### Determination of the biaxial strain in the (0001) plane at which ScInN2 (P3m1) attains a target volume per atom

The question addressed was at which biaxial strain in the (0001) plane the volume per atom of ScInN2 (P3m1) attains 14.63 Å³, within 0.02 Å³. It was answered by PET-OMAD-S calculations performed with UPET. Only the settings -3, -2, -1 and 0 % can be used for the runs.

Initially, 0 % was used, and 14.77 Å³ was obtained. A value that is too high has been obtained up to this point. Since stretching a crystal usually gives it more volume, the setting −2 % is selected next, and the result is 14.49 Å³. Drawing a straight line through the last two points yields about −1.0 % for the target. The next run was therefore performed at −1 %, giving 14.64 Å³. This lies within the tolerance, and the search is ended.